Crystals that contain arsenic selected by maximum zone-centre phonon frequency without LO shift

Calculations with PBEsol in VASP 6.6.1, carried out for one candidate at a time, are used to find which of 11 crystals that contain arsenic has a maximum zone-centre phonon frequency without LO shift of 811.0 cm⁻¹ within 10.0 cm⁻¹.

Values of mean nearest-neighbour distance for the candidates, obtained in earlier calculations, are collected in the table below.

| candidate | structure | mean nearest-neighbour distance (Å) |
|---|---|---|
| AlInAsP | Pmm2 | 2.4512 |
| ScAg2AsS4 | P2/m | 2.5991 |
| Ga3In3AsP5 | P3m1 | 2.4183 |
| Ga2In3AsP4 | Imm2 | 2.4554 |
| GaInAsN | Pmc2_1 | 2.1752 |
| Li6AsClO5 | F-43m | 1.9283 |
| Al3AsP2 | P-3m1 | 2.5264 |
| AlGa2SbAs2 | Pmn2_1 | 2.4823 |
| Al3GaSbAs3 | R3m | 2.4938 |
| SrSn2As2 | R-3m | 2.8531 |
| SrNi2As2 | I4/mmm | 2.5270 |

Earlier results for crystals that contain arsenic show that those with a larger mean nearest-neighbour distance mostly have a lower maximum zone-centre phonon frequency without LO shift. This trend guides the choice of candidates. Calculated first, ScAg2AsS4 has a maximum zone-centre phonon frequency without LO shift of 296.1 cm⁻¹. This is too low, so a crystal with a smaller mean nearest-neighbour distance is taken next: GaInAsN, whose mean nearest-neighbour distance is 2.1752 Å. It gives 569.2 cm⁻¹. Since the result is too low, Li6AsClO5 is chosen next for its smaller mean nearest-neighbour distance (1.9283 Å). Its calculation yields 811.6 cm⁻¹. This crystal is therefore the one sought, and the search ends.